The volume per atom of AlInCu2O4 (C2/m) is to be brought to 11.330 Å³, within 0.010 Å³, by choice of the strain along [010] under uniaxial stress. Runs at several settings are calculated with LDA in SIESTA 5.4.2. Runs can be performed at the following settings only: -1.6, -0.8, 0, +0.8 and +1.6 %.

First, 0 % is tried. This gives 11.433 Å³. It is known that stretching a crystal usually gives it more volume. With the current value too high, the search was therefore moved to -1.6 %, which gave 11.328 Å³. With this, the target of 11.330 Å³ is met within the tolerance, and the search is ended.